# LaAgSb2 (P4/nmm): finding the pressure that gives a chosen transverse speed of sound

The aim here is to find the pressure that gives LaAgSb2 (P4/nmm) a transverse speed of sound of 2.01 km/s, within 0.02 km/s. I ran the calculations with PET-OMAD-S in UPET. The available settings are 0, 2, 4 and 8 GPa. No runs are possible between or beyond these values.

The first run, at 0 GPa, gave 1.90 km/s.
The first run, made at the limit of the available settings, produced a value that was too low. All remaining candidates therefore lay on one side of it, and of these I took 4 GPa, which gave 2.08 km/s.
Drawing a straight line through the last two results, I expected the target near 2.4 GPa. The closest setting I could use was 2 GPa, which gave 1.97 km/s.
No setting met the tolerance. The target of 2.01 km/s lies between the results for 2 GPa and 4 GPa, which are neighbouring settings, but neither result is close enough. The closer of the two is 2 GPa, at 1.97 km/s. A straight line between the two results reaches the target at about 2.7 GPa.